Identifying a crystal with the required effective electron mass from among crystals that contain scandium

Which of 9 crystals that contain scandium has an effective electron mass of 0.542 mₑ, within 0.010 mₑ? Candidates are calculated one by one, using LDA in Quantum ESPRESSO 7.5.

Values of minimum direct gap from earlier calculations are available for all candidates and are given here.

| candidate | minimum direct gap (eV) |
|---|---|
| Mg2Sc2AlGaO8 (Pm) | 3.871 |
| Y2ScGaN4 (R-3m) | 1.288 |
| Sc2GaN3 (P-3m1) | 1.908 |
| YScInN3 (C2/m) | 0.960 |
| La2ScGaO6 (P4/mmm) | 2.847 |
| Sc2TiZnO6 (R3) | 3.464 |
| La2ScAlO6 (P4/mmm) | 2.854 |
| Sc2Al3GaN6 (P3m1) | 1.785 |
| ScAlN2 (Cm) | 2.325 |

Past results for crystals that contain scandium suggest that a larger minimum direct gap mostly means a larger effective electron mass, and this is used to guide the search.

Sc2Al3GaN6 was calculated first and gives 0.477 mₑ. Next comes ScAlN2, chosen for its larger minimum direct gap of 2.325 eV because the last result was too low, and it yields 0.549 mₑ. That matches the target of 0.542 mₑ, so this is the crystal being looked for.